Among 10 crystals that contain tin, the one with a volume per atom of 12.7 Å³, within 0.6 Å³, is sought. The volume per atom is calculated with WC in ABINIT for one candidate at a time. For all candidates, the mean atomic mass is available in advance, as listed below.

| candidate | structure | mean atomic mass (u) |
|---|---|---|
| Si5Sn | I-4m2 | 43.19 |
| GeSn | zinc blende | 95.67 |
| SnO2 | P3_221 | 50.24 |
| LiMgPtSn | F-43m | 86.26 |
| LiAlPtSn | F-43m | 86.93 |
| SnTe | R3m | 123.16 |
| SiSn | zinc blende | 73.40 |
| TiSnO3 | P4mm | 42.91 |
| SiSn3 | P-4m2 | 96.05 |
| Si5Sn | P3m1 | 43.19 |

Among crystals that contain tin, earlier results show that the volume per atom is mostly larger where the mean atomic mass is higher. The candidates are chosen with this in mind.

The search starts with GeSn, which gives 28.7 Å³. A lower mean atomic mass is sought in the next candidate because the last result lies above the target. This leads to Si5Sn (I-4m2), with 43.19 u, which gives 22.1 Å³. This result is above the target, so a crystal with a lower mean atomic mass is taken next: TiSnO3, whose mean atomic mass is 42.91 u. It gives 12.9 Å³. This crystal is therefore accepted as the one looked for, and the search is concluded.